The aim is to find, among 13 crystals with the zinc-blende structure, a crystal whose band gap is 1.39 eV within 0.10 eV. Each candidate is calculated in turn with PBE in ABINIT. The structures used here had earlier been relaxed with PBEsol.

Known for all candidates is the mean atomic mass, listed here:

| candidate | mean atomic mass (u) |
|---|---|
| MgO | 20.15 |
| GeSn | 95.67 |
| ZnS | 48.72 |
| FeSi | 41.97 |
| HfN | 96.25 |
| AlP | 28.98 |
| TiGe | 60.25 |
| TiC | 29.94 |
| BN | 12.41 |
| GaN | 41.87 |
| BAs | 42.87 |
| PtSi | 111.58 |
| SiC | 20.05 |

Among crystals with the zinc-blende structure, a higher mean atomic mass mostly goes with a smaller band gap, according to earlier results. The choice of candidate follows this. BN comes first. Its band gap is 4.54 eV. Since the value is too high, GeSn follows, with its higher mean atomic mass of 95.67 u. The result is 0.00 eV. A linear estimate puts the target near a mean atomic mass of 70.18 u, so TiGe, the nearest remaining at 60.25 u, comes next. The result is 0.18 eV. That lies below the target. Choosing a lower mean atomic mass leads to TiC, at 29.94 u, which gives 0.41 eV. Too low, so the search moves to a lower mean atomic mass. SiC, at 20.05 u, gives 1.37 eV. It is therefore the crystal that was sought, and no further candidates need checking.